Of 11 crystals of space group Imma, one was sought with a formation energy of −0.78 eV/atom, within 0.10 eV/atom. The formation energy was calculated candidate by candidate, using PBEsol in GPAW 26.7.0.

Known from previous calculations, the mean nearest-neighbour distance of the candidates was as follows.

| candidate | mean nearest-neighbour distance (Å) |
|---|---|
| MgTiO3 | 1.963 |
| SrPdPt | 2.897 |
| ZrTaW | 2.843 |
| LiVGaS4 | 2.360 |
| ZrNbW | 2.852 |
| TiZnO3 | 1.932 |
| Ge2SiN4 | 1.902 |
| ZrVW | 2.772 |
| LaVO3 | 2.059 |
| CeFeRu | 2.618 |
| LaGa2 | 2.812 |

Among crystals of space group Imma, a larger mean nearest-neighbour distance had mostly gone with a higher formation energy in earlier results. The search was steered by this.

1. Run 1 was on LaGa2. The formation energy came to −0.67 eV/atom.
2. The last result was above the target. Next was ZrVW, chosen for its smaller mean nearest-neighbour distance of 2.772 Å, and it gave −0.08 eV/atom.
3. The result for ZrVW moved away from the target, against the rule of thumb, so the mean nearest-neighbour distance was not all that counted. The search went on. Result too high. Moved to a smaller mean nearest-neighbour distance with CeFeRu (2.618 Å): −0.20 eV/atom.
4. Too high, so a crystal with a smaller mean nearest-neighbour distance was taken next: LiVGaS4 (mean nearest-neighbour distance 2.360 Å). It gave −0.85 eV/atom.

Its result lay within the tolerance, so this was the crystal looked for. The search ended after four runs.